Finding the pressure at which ZrTiO4 (R-3m) reaches a target mean nearest-neighbour distance

Calculations at the SevenNet-0 level in SevenNet 0.13.0 were used to locate the pressure at which ZrTiO4 (R-3m) attains a mean nearest-neighbour distance of 2.0868 Å, to within 0.0010 Å. Runs can be carried out only at 0, 3, 6 and 9 GPa, with no intermediate settings.

A first calculation at 6 GPa gives a value of 2.0947 Å.

With the current value too high, the choice of the next setting follows from the fact that pressure usually brings the atoms closer together. Accordingly, 9 GPa is calculated next and yields 2.0868 Å. Since this is within the tolerance, the search is complete after two runs.